## The formation energy of crystals that contain niobium: looking for a match

Using rev-vdW-DF2 in Quantum ESPRESSO, we calculate the formation energy of 11 crystals that contain niobium, one at a time, until we find one at −0.44 eV/atom within 0.03 eV/atom.

Here are the values of mean nearest-neighbour distance for the candidates, known from earlier calculations.

\begin{tabular}{lrr}
\hline
candidate & structure & mean nearest-neighbour distance (Å) \\
\hline
NbMo3Te8 & P-6m2 & 2.76 \\
NbMoSnSe6 & P3m1 & 2.63 \\
NbWSe3S & P3m1 & 2.53 \\
NbTeSe & P-6m2 & 2.71 \\
Nb2PdS6 & C2/m & 2.41 \\
NbMoSe3S & P3m1 & 2.53 \\
Nb2W2Te3Se5 & P3m1 & 2.63 \\
NbMoSe2S2 & P-6m2 & 2.51 \\
NbTl3P2Cl2 & Fmm2 & 2.61 \\
NbReTe2S2 & P-6m2 & 2.61 \\
Nb3MoS8 & Pmm2 & 2.45 \\
\hline
\end{tabular}

When choosing among crystals that contain niobium, it helps that a larger mean nearest-neighbour distance has mostly gone with a higher formation energy in earlier results for such crystals. We let this guide the search.

First up is Nb2PdS6. Its formation energy is −0.98 eV/atom. The value lies below the target, so we turn to NbTl3P2Cl2, whose mean nearest-neighbour distance of 2.61 Å is larger. It comes out at −0.44 eV/atom. This is the crystal we were looking for.